Using UPET 0.3.1 with PET-MAD-S 1.6, we determined which pressure brings the volume per atom of Nb4P2O (P-6m2) to 15.67 Å³, allowing a deviation of 0.03 Å³. Runs are available at 0, 2, 4 and 8 GPa and at no other settings.

The first run, at 0 GPa, gives 15.73 Å³. Given that pressure lowers the volume per atom, and that the value found so far is too high, the search continues at 2 GPa. The result there is 15.56 Å³. No available setting meets the tolerance. The target, 15.67 Å³, lies between the results for the neighbouring settings 0 GPa and 2 GPa, of which 0 GPa comes closer, at 15.73 Å³. Interpolating linearly between them places the target at approximately 0.7 GPa.